Cs2AuSbCl6 (P4/mmm): finding the pressure that gives the wanted lattice parameter a

At which pressure does the lattice parameter a of Cs2AuSbCl6 (P4/mmm) reach 5.193 Å, within 0.005 Å? I answered this with PBEsol calculations in the unnamed code. I have 0, 1, 2 and 3 GPa to choose from when setting up runs, and nothing in between.

First run: 0 GPa, result 5.223 Å. The result so far is too high. Since pressure usually shortens the lattice parameters, I moved to 1 GPa, which gives 5.192 Å. The target of 5.193 Å is met within the tolerance, and the search stops. If I interpolate between runs, the setting for exactly 5.193 Å is about 0.97 GPa.